Choice of pressure for a required change in volume per atom in Na3Sb (P6_3/mmc)

We need the pressure that brings the change in volume per atom of Na3Sb (P6_3/mmc) to -7.81 %, within 0.60 %. Runs are made with PBE+D3(BJ) in SIESTA. The run grid is fixed at 2, 4, 6 and 8 GPa. Points between these settings cannot be run.

We begin at 4 GPa and get -12.85 %.

Too low, and one point cannot show the trend. Second run at 2 GPa: -7.52 %.

This falls within the tolerance, and the search is done.

By interpolation, the setting for exactly -7.81 % is about 2.11 GPa.